Calculations with LDA in VASP are used to find the biaxial strain in the (001) plane that brings the mean nearest-neighbour distance of ZrSi2O6 (C222) to 1.6460 Å, within 0.0006 Å. Calculations can be done at -2.4, -1.2, 0, +1.2 and +2.4 % and at no other setting.

The first value, obtained at +1.2 %, is 1.6536 Å.

It is known that stretching a crystal usually moves its atoms apart. With the current value too high, the search continues at 0 %, which yields 1.6507 Å.

By a linear estimate from the last two runs, the target lies at about -1.9 %. The next run is at -2.4 %, the nearest available setting, and gives 1.6457 Å.

This agrees with 1.6460 Å to within the tolerance, and the search is complete.